The target is a mean nearest-neighbour distance of 2.1736 Å for V2AlC (P6_3/mmc), with a tolerance of 0.0020 Å. The pressure is varied, and each setting is calculated with PBEsol in GPAW. Only the values 0, 3, 6, 9 and 12 GPa can be sampled in the calculations.

At 9 GPa, the first run gives 2.1548 Å.

The last value was too low. It is known that pressure usually brings the atoms closer together. This points to 3 GPa as the next setting. The run gave 2.1728 Å.

The result is within the tolerance, so the search stops. In total we made two runs.